## Adjusting pressure to reach a set density for TiSiO4 (I4_1md)

Task: find the pressure at which the density of TiSiO4 (I4_1md) reaches 4.224 g/cm³, within 0.005 g/cm³. Calculations use PBE in VASP. The available settings are limited to 0, 1.5, 3, 4.5 and 6 GPa, and no runs are possible in between.

A first run at 0 GPa gives a value of 4.143 g/cm³. The result so far is too low, and pressure raises the density. On that basis the search continues with 3 GPa, which returns 4.197 g/cm³. A straight line through the two latest points meets the target near 4.5 GPa, so 4.5 GPa is chosen. Result: 4.223 g/cm³. This agrees with the target within tolerance, which ends the search.